Using PET-OMAD-S+D3(BJ) in UPET 0.3.1, we search 12 crystals of space group R3m that contain phosphorus for one with an elastic constant C12 of 47.4 GPa, allowing a deviation of 0.4 GPa. Candidates are calculated one at a time. From earlier calculations, the candidates have the following values of formation energy.

```
candidate    formation energy (eV/atom)
Ga5As4P                           -0.28
In5SbP4                           -0.09
Al4In3As4P3                       -0.26
Al5As2P3                          -0.44
Ga5In2P7                          -0.29
Al2AsP                            -0.43
Ga3In2P5                          -0.25
Zn2PBr                            -0.36
Al5AsP4                           -0.48
Al4InP5                           -0.42
WPBr                              -0.20
AsPTe2Se                          -0.01
```

We can narrow the search with a trend seen in earlier results for crystals of space group R3m that contain phosphorus: those with a higher formation energy mostly have a lower elastic constant C12.

First, we calculate Al4In3As4P3. The result is 49.3 GPa. Too high. The next choice is WPBr, with a higher formation energy of -0.20 eV/atom, and it yields 51.2 GPa. The result for WPBr went the wrong way, despite the rule of thumb. The formation energy alone does not settle the question, so we keep searching. Since the result is above the target, we look for a higher formation energy. In5SbP4, at -0.09 eV/atom, gives 47.8 GPa. With a result this close to 47.4 GPa, this crystal is the answer, found after three runs.